This section searches for the share of Hf replaced by Ti that gives HfS2 (CdI2 type) a density of 5.007 g/cm³, within 0.100 g/cm³, using PBE+D3(BJ) in GPAW 26.7.0. The workflow can run calculations only at 0, 25, 50, 75 and 100 %.

We start at 0 % and obtain 6.203 g/cm³. The first run used the setting at one end of the available range, and its result was too high. That leaves only the settings on one side, so the workflow moves on to 25 %, which gives 5.599 g/cm³.

Drawing a straight line through the last two results, we expect the target near 50 %. We run the closest available setting, 50 %, and get 4.944 g/cm³. Since this is close enough to 5.007 g/cm³, within the tolerance, no further runs are needed. The search took three runs in total.